This section determines the strain along [100] under uniaxial stress at which the minimum direct gap of PbSe (Cmcm) reaches 0.67 eV, within 0.01 eV. The answer is obtained from LDA calculations in FLEUR. Structural relaxation preceded the calculations and was carried out with rev-vdW-DF2. The available runs are restricted to the settings -1.2, 0, +1.2 and +2.4 %.

A first calculation at 0 % gives 0.64 eV. The value is too low, but one run alone does not indicate the direction of change, so a second run follows at -1.2 %, giving 0.61 eV. A straight line through the last two runs reaches the target at about +1.2 %. The nearest available setting is +1.2 %, which gives 0.67 eV. This meets the target within the tolerance, and the search is concluded.

All calculations are collected in the following table, in order of execution.

| strain (%) | minimum direct gap (eV) |
|---|---|
| 0 | 0.64 |
| -1.2 | 0.61 |
| 1.2 | 0.67 |